The question in this section is which of 11 crystals with the spinel structure that contain sulfur has a band gap of 1.2 eV, to within 0.1 eV. The band gap was calculated one candidate at a time with r2SCAN in VASP.

The following table shows the mean nearest-neighbour distance of each candidate, which was obtained in earlier calculations.

| candidate | mean nearest-neighbour distance (Å) |
|---|---|
| Ni2CuS4 | 2.256 |
| In2CdS4 | 2.570 |
| CuIr2S4 | 2.324 |
| CaCo2S4 | 2.356 |
| Cr2CdS4 | 2.435 |
| ZnCr2S4 | 2.352 |
| Al2CdS4 | 2.442 |
| MgSc2S4 | 2.488 |
| Co2NiS4 | 2.181 |
| CoNi2S4 | 2.162 |
| Ga2CdS4 | 2.476 |

Among crystals with the spinel structure that contain sulfur, previous results show that the band gap is mostly larger where the mean nearest-neighbour distance is larger, so the choice was guided by the mean nearest-neighbour distance. I began with Co2NiS4, which gives 0.0 eV. The result falls short of the target, so CuIr2S4 was chosen for its larger mean nearest-neighbour distance (2.324 Å). It gives 0.0 eV. Since the result is too low, I moved to Ga2CdS4, whose mean nearest-neighbour distance is larger at 2.476 Å, and this gives 1.9 eV. A linear estimate based on the last two results suggests a mean nearest-neighbour distance of about 2.420 Å. Of the remaining crystals, Cr2CdS4 (2.435 Å) lies nearest to this, and its result is 1.3 eV. Since this is within the tolerance, the search ended here with the crystal that was being looked for, having needed four runs.